Controlling the mean nearest-neighbour distance of BeAu (P2_13) through the thickness of a film with (001) faces

To locate the thickness of a film with (001) faces giving a mean nearest-neighbour distance of 2.407 Å (within 0.004 Å) for BeAu (P2_13), a series of PBEsol calculations was run in GPAW. The grid of settings comprised 4.7, 7, 9.3 and 11.6 Å only.

The first run, at 7 Å, gave 2.372 Å. As the first result lay below the target and its dependence on the setting was not yet known, the next run was made at 4.7 Å. This gave 2.333 Å. Since the previous step went the wrong way, a run at 9.3 Å, on the opposite side, was carried out. It yielded 2.390 Å. The target had not yet been reached, although the last step went the right way, so the next run was made at 11.6 Å, with the result 2.405 Å. With this result inside the tolerance, the search ended.

For reference, the runs were collected in the table below, arranged in the sequence in which they were made.

```
thickness (Å)  mean nearest-neighbour distance (Å)
7                                            2.372
4.7                                          2.333
9.3                                          2.390
11.6                                         2.405
```